Calculations with PET-OMat-S in UPET 0.3.1 are used to search 10 films with (11-20) faces that contain ruthenium for one whose surface energy comes to 2.59 J/m², allowing a deviation of 0.06 J/m², with one candidate calculated at a time. The table below gives the mean nearest-neighbour distance of the candidates, taken from earlier calculations.

| candidate | crystal structure | film | mean nearest-neighbour distance (Å) |
|---|---|---|---|
| Al6NiRu(11-20) | P-6m2 | 8.4 Å | 2.470 |
| ZrRuN2(11-20) | R-3m | 8.3 Å | 2.145 |
| LuRuS2(11-20) | R-3m | 7.7 Å | 2.439 |
| NaRuO2(11-20) | R-3m | 4.7 Å | 2.066 |
| Al4CuRu(11-20) | R-3m | 8.1 Å | 2.474 |
| Al6CoNiRu(11-20) | P3m1 | 6.0 Å | 2.422 |
| NiRu(11-20) | R-3m | 9.2 Å | 2.499 |
| RhRu(11-20) | R-3m | 4.0 Å | 2.521 |
| Ni2Ru2SiGe(11-20) | P3m1 | 4.1 Å | 2.426 |
| NiPtRu2(11-20) | P3m1 | 5.4 Å | 2.517 |

Among films with (11-20) faces that contain ruthenium, a larger mean nearest-neighbour distance has mostly gone together with a higher surface energy in earlier results, which provides a guide for the search.

The first crystal calculated is LuRuS2(11-20), which gives 0.64 J/m². Because the value is below the target, RhRu(11-20) is tried next, since its mean nearest-neighbour distance of 2.521 Å is larger. It returns 2.57 J/m². This crystal thus meets the target of 2.59 J/m², which concludes the search.